The goal is a distance to the site's neighbours of 2.369 Å, within 0.020 Å, for BaSnO3 (cubic perovskite). The setting to adjust is the share of O replaced by S, and each run uses HSE06 in the unnamed code. The settings that can be run are 0, 4.17, 8.33 and 16.67 %, and nothing in between.

The first run, at 0 %, gives 2.061 Å.

Since the starting setting was an extreme one and its result came out too low, the search can only move in one direction. Trying 4.17 % gives 2.311 Å.

Further along the same way, at 16.67 %, the result is 2.461 Å.

The last two runs, joined by a straight line, point to about 9.0 %. At 8.33 %, the nearest setting available, the result is 2.369 Å.

With this, the result is within the tolerance and we stop after four runs.